Task: find which of 12 crystals of two elements had a density of 4.77 g/cm³, within 0.40 g/cm³. The density was calculated with PBE in Quantum ESPRESSO 7.5, one candidate at a time.

Listed below is the mean atomic mass of each candidate, known in advance.

\begin{tabular}{lrr}
\hline
candidate & structure & mean atomic mass (u) \\
\hline
SiO2 & C2 & 20 \\
Ta3Au & Fm-3m & 185 \\
LaPb3 & Cu3Au type & 190 \\
NbO & Pm-3m & 54 \\
MoP & I4\_1md & 63 \\
VAl & P4/mmm & 39 \\
Ni3Pd & Fm-3m & 71 \\
GaN & wurtzite & 42 \\
AlH3 & Pnnm & 8 \\
WMo3 & P4/mmm & 118 \\
Li3Ga2 & R-3m & 32 \\
Si7Sn5 & P3m1 & 66 \\
\hline
\end{tabular}

Earlier results for crystals of two elements showed that those with a higher mean atomic mass mostly had a higher density. This guided the choice of candidates.

The first crystal calculated was LaPb3, with a result of 10.22 g/cm³. The last result was above the target. Next was WMo3, chosen for its lower mean atomic mass of 118 u, and it gave 12.34 g/cm³. For WMo3, the result moved away from the target, against the expected trend. The mean atomic mass alone did not settle it. The search was continued. Result too high. Moved to a lower mean atomic mass with AlH3 (8 u): 1.27 g/cm³. From a straight line through the last two points, the target lay at a mean atomic mass of about 43 u. GaN, at 42 u, was the closest match left, and it gave 5.92 g/cm³. Fitting a straight line to the last two results pointed to a mean atomic mass of about 34 u. Next was Li3Ga2, with 32 u, the nearest available. Result: 3.49 g/cm³. To bring the value up toward the target, a higher mean atomic mass was tried: VAl, at 39 u, which gave 4.53 g/cm³. The value fell within the tolerance, so the search ended with this crystal.